# Worked exercise: searching crystals that contain copper for a given shear modulus

The task is to find, among 14 crystals that contain copper, one whose shear modulus is 70.7 GPa to within 2.0 GPa. Each candidate is calculated in turn with PBEsol in VASP.

Earlier calculations give the volume per atom of each candidate, listed in the table below.

```
candidate              volume per atom (Å³)
In2CuSbS2 (I-4m2)                      24.9
LiCu2Si (Heusler)                      11.5
InCuAg2 (P3m1)                         16.9
CdCu (P4/mmm)                          15.4
Cu2Ag2TeSe (P4mm)                      18.1
RbCu4S3 (P4/mmm)                       17.3
ZrCu2Si2 (I4/mmm)                      14.1
Be2GaCuS4 (I-42m)                      16.1
TiCu4Ag (F-43m)                        13.0
LiLuCu2 (Heusler)                      16.1
AlCoCu (half-Heusler)                  13.6
ScInCu2O4 (C2/m)                       13.2
AlGaCu2O4 (R-3m)                       10.4
Y2CuIr (P4/mmm)                        19.6
```

For crystals that contain copper, earlier results suggest that the shear modulus tends to be lower when the volume per atom is larger. We let this guide the search. Our first choice is ScInCu2O4, which gives 38.8 GPa. The result is below the target. The next candidate should have a smaller volume per atom, so we take AlGaCu2O4 (10.4 Å³) and obtain 70.9 GPa. We have found the crystal we were looking for, which ends the search.